The biaxial strain in the (0001) plane at which TiAsCl (P3m1) reaches the mean nearest-neighbour distance I was after

My question here is simple: what biaxial strain in the (0001) plane brings the mean nearest-neighbour distance of TiAsCl (P3m1) to 2.514 Å, give or take 0.001 Å? To find out, I ran PBE+D3(BJ) calculations in GPAW 26.7.0. Only the following settings could be computed: 0, +1, +2 and +3 %.

I began with 0 %, which gives 2.501 Å. So far the value was too low. It is well established that stretching a crystal usually moves its atoms apart, so the next setting to try was +2 %, and it gave 2.514 Å. Since this is within the tolerance, there was no need for another run.